Using UPET and PET-OMat-S+D3(BJ), we search for the strain along [0001] under uniaxial stress at which NaRuO2 (R-3m) reaches a mean nearest-neighbour distance of 2.141 Å within 0.001 Å. Calculations are available only at the following settings: -4.5, -3, -1.5 and 0 %.

Starting at 0 %, the calculation yields 2.149 Å.

The value so far is too high. Because stretching a crystal usually moves its atoms apart, the next setting should lie on the side this indicates, so we try -3 %. It gives 2.141 Å.

Since this result is within the tolerance of the target, no further run is needed.